Screening films with (001) faces by electron affinity

Which of 11 films with (001) faces has an electron affinity of 2.2 eV, within 0.1 eV? The electron affinity is calculated for one candidate at a time, with PBE0@PBE in GPAW 26.7.0. The geometry was not relaxed here. That step used PBE beforehand.

The band gap of every candidate is known from earlier calculations. Here they are.

| candidate | crystal structure | film | band gap (eV) |
|---|---|---|---|
| TlCl(001) | rock salt | 9.8 Å | 4.51 |
| Na3PSe4(001) | P-42_1c | 11.2 Å | 3.21 |
| HfSnO4(001) | P2_1/c | 10.8 Å | 4.67 |
| MgHf2O5(001) | Cmcm | 15.7 Å | 5.93 |
| Li2CO3(001) | C2/c | 8.7 Å | 7.44 |
| NaLuO2(001) | I4_1/amd | 5.0 Å | 5.09 |
| ZrHfO4(001) | P2_1/c | 10.8 Å | 6.08 |
| YNbO4(001) | P2/c | 5.3 Å | 6.71 |
| CdSe2(001) | Pa-3 | 10.1 Å | 2.04 |
| PbS(001) | rock salt | 6.0 Å | 2.94 |
| HfGeO4(001) | I4_1/a | 10.6 Å | 6.14 |

We can use a trend here. Earlier results for films with (001) faces show that the electron affinity is mostly smaller where the band gap is larger. This points to the next candidate.

The search begins with HfGeO4(001). It gives 3.1 eV. That is too high. So a crystal with a larger band gap comes next: Li2CO3(001), whose band gap is 7.44 eV. It gives 0.5 eV. Linear estimate: band gap near 6.59 eV. Of the remaining crystals, YNbO4(001) is closest (6.71 eV). The calculation gives 2.2 eV. Close enough. This is the crystal with a result near 2.2 eV, and no more candidates are needed.